At what share of Se replaced by S does the lattice parameter a of InSe (C2/m) reach 4.0678 Å, to within 0.0080 Å? This question is addressed here by calculations with rev-vdW-DF2 in VASP. The set of settings at which calculations were possible is limited to 0, 25, 50, 75 and 100 %.

The first calculation, at 25 %, gives 4.1132 Å. The value lies above the target. To establish the direction in which to proceed, a second run is made at 75 %, with the result 4.0280 Å. A straight line through the preceding two runs meets the target at approximately 52 %. Since 50 % is the nearest setting available, the calculation is made there, giving 4.0689 Å. The target is thus reached within the tolerance, and the search ends here.